We screened 11 crystals of space group Cmcm for a maximum zone-centre phonon frequency without LO shift of 389.60 cm⁻¹, within 20.00 cm⁻¹, by calculating one candidate at a time with LDA in SIESTA.

Earlier calculations had provided the volume per atom for every candidate, as summarised in the following table.

| candidate | volume per atom (Å³) |
|---|---|
| BaBiClO2 | 20.8 |
| PbBiClO2 | 18.8 |
| YGe | 21.6 |
| SiGe3 | 21.9 |
| SnSe | 25.5 |
| Li2RuSb2 | 20.6 |
| In | 25.2 |
| BaGe | 30.8 |
| Ge3Sn | 25.5 |
| PbSe | 27.3 |
| Ge3Pb | 26.9 |

Previous results on crystals of space group Cmcm showed the volume per atom and the maximum zone-centre phonon frequency without LO shift mostly moving in opposite directions, those with a larger volume per atom having a lower maximum zone-centre phonon frequency without LO shift. This guided the search.

The calculation for Ge3Sn, the first candidate, yielded 270.43 cm⁻¹. The result fell short of the target, so a candidate with a smaller volume per atom was calculated next. For SiGe3, with 21.9 Å³, the result was 400.36 cm⁻¹. The result met the target of 389.60 cm⁻¹ within the tolerance, and this crystal was taken as the one sought.